The aim is to find the biaxial strain in the (111) plane at which BaSnO3 (cubic perovskite) attains a band gap of 2.00 eV (tolerance 0.02 eV). Calculations with r2SCAN in the unnamed code are used to answer this. The runs were restricted to -3, -2, -1 and 0 %, and no other settings can be evaluated.

The run at 0 % returns 1.56 eV. An extreme setting was used for the first run, and the resulting value fell short of the target. The remaining settings all lie on one side of it. Of these, -2 % came next and gave 1.88 eV. From the last two runs, a linear estimate puts the target at approximately -2.8 %. The nearest setting that can be used is -3 %, which gives 2.00 eV. The target is thereby reached within the tolerance, which ends the search after a total of three runs.